# Which of the crystals of three elements had the wanted minimum direct gap

The goal was to find, among 13 crystals of three elements, a crystal with a minimum direct gap of 2.72 eV, give or take 0.10 eV. Candidates were calculated one by one with PBE in CP2K 2026.2. All crystal structures had been relaxed beforehand using r2SCAN. Each candidate's mean atomic mass was already available and is listed below.

| candidate | structure | mean atomic mass (u) |
|---|---|---|
| SnSiO4 | P321 | 35.13 |
| InAgS2 | I-42d | 71.70 |
| Hf3SnO8 | Pm-3m | 65.18 |
| CsTlCl3 | Fm-3m | 88.73 |
| CaCO3 | R-3c | 20.02 |
| AlInO3 | P6_3/mmc | 37.96 |
| Y2Ti2O7 | Fd-3m | 35.05 |
| LuTaO4 | P-4m2 | 69.99 |
| ScAlO3 | R-3c | 23.99 |
| BaSiF6 | P2/m | 34.93 |
| Zr3SiO8 | P4/mmm | 35.81 |
| Rb2PdC2 | P-3m1 | 60.28 |
| MgCdS2 | R-3m | 50.21 |

Previous calculations on crystals of three elements had shown a tendency for the minimum direct gap to be smaller when the mean atomic mass was higher. That tendency guided which candidate came next.

1. The calculation for Rb2PdC2, the first candidate, gave 1.55 eV.
2. That was too low, so the next candidate had a lower mean atomic mass: AlInO3, with 37.96 u. It gave 2.69 eV.

The match was close enough to 2.72 eV, and the search among the crystals ended with this one.